Crystals that contain selenium screened for a wanted density

We searched 12 crystals that contain selenium for one with a density of 9.36 g/cm³, within 0.10 g/cm³. Each candidate was calculated in turn with r2SCAN in the unnamed plane-wave code. Below, the candidates are listed with their known mean atomic mass.

```
candidate       structure  mean atomic mass (u)
BeCu2GeTe3Se           P1                  83.8
As2Se3               Pnma                  77.4
BeCdSeS              Pmm2                  58.1
SrSeO3             P2_1/m                  42.9
Pb2SeS               R-3m                 131.4
ZrCdSeC              P3m1                  73.7
Na3SbSeS3             R3m                  45.7
Cd2Cu4Si2TeSe7         Cm                  76.0
Ni3Se4               C2/m                  70.3
TlAgSe2             I-42d                 117.5
PdPt3Te3Se5            R3                 122.4
Cd4Te3Se            P-4m2                 113.9
```

The choice of candidates followed a trend from earlier results for crystals that contain selenium. In these, the mean atomic mass and the density mostly rise together.

We began with ZrCdSeC, which gives 5.34 g/cm³. The result falls short of the target. PdPt3Te3Se5, with its higher mean atomic mass of 122.4 u, gives 9.40 g/cm³. The result lies within the tolerance. This crystal is the one sought for a target of 9.36 g/cm³, found after two runs.